I go through 13 films with (110) faces one by one, calculating the ionisation energy with HSE06@PBE in GPAW, until one is within 0.200 eV of 5.253 eV. I did not relax the structures with the method used for these numbers. They were relaxed with PBEsol first. For each candidate the band gap is already known from earlier calculations, as follows.

| candidate | crystal structure | film | band gap (eV) |
|---|---|---|---|
| SiGeO4(110) | I4_1md | 8.6 Å | 4.87 |
| GaN(110) | zinc blende | 7.9 Å | 2.76 |
| ZnO(110) | zinc blende | 6.4 Å | 3.01 |
| CsRbCl2(110) | P4/mmm | 13.5 Å | 5.84 |
| CsI(110) | rock salt | 5.4 Å | 4.71 |
| Ge2N2O(110) | Cmc2_1 | 19.7 Å | 3.46 |
| Mg2P2O7(110) | C2/m | 15.0 Å | 6.83 |
| Sn2SeS3(110) | Imm2 | 5.2 Å | 1.97 |
| CsKS(110) | half-Heusler | 5.5 Å | 2.60 |
| ZnSnSb2(110) | – | 9 Å, Sb at the surface | 0.46 |
| C(110) | diamond | 20.1 Å, H-capped | 2.67 |
| SiGe2Sn(110) | I-42d | 8.2 Å, H-capped | 1.70 |
| GaAs(110) | – | 8 Å, As at the surface | 1.67 |

Among films with (110) faces, a larger band gap has mostly gone with a higher ionisation energy in earlier results, so I let the band gap guide my choice.

For SiGeO4(110), the first candidate, the ionisation energy is 9.844 eV.

Too high, so next a crystal with a smaller band gap: GaAs(110), at 1.67 eV. It gives 5.345 eV.

This is the crystal I was looking for, and the search ends after two runs.